Tuning the density of CdPbTe2 (R-3m) by strain along [0001] under uniaxial stress

Here we look for the strain along [0001] under uniaxial stress at which the density of CdPbTe2 (R-3m) equals 7.653 g/cm³, within 0.006 g/cm³, based on PET-MAD-S 1.6 calculations in UPET 0.3.1. Runs are available only at the following settings: -2.4, -1.2, 0, +1.2 and +2.4 %.

The first run, at 0 %, gives 7.587 g/cm³.

Going to -2.4 % is the natural next step, because the value is too low and stretching a crystal usually lowers its density. The run at -2.4 % gives 7.649 g/cm³.

This result is close enough to the target of 7.653 g/cm³, and the search stops after two runs.